Which pressure gives BP (wurtzite) a mean nearest-neighbour distance of 1.953 Å, to a tolerance of 0.003 Å? Runs with PBEsol in VASP settle the question. Calculations are available at the following settings only: 0, 4, 8 and 16 GPa.

At 4 GPa, the starting point, the result is 1.938 Å.
The search has so far produced a value that is too low. Because pressure usually brings the atoms closer together, it proceeds to 0 GPa, where the result is 1.952 Å.
This falls within the tolerance of the target, so the search ends.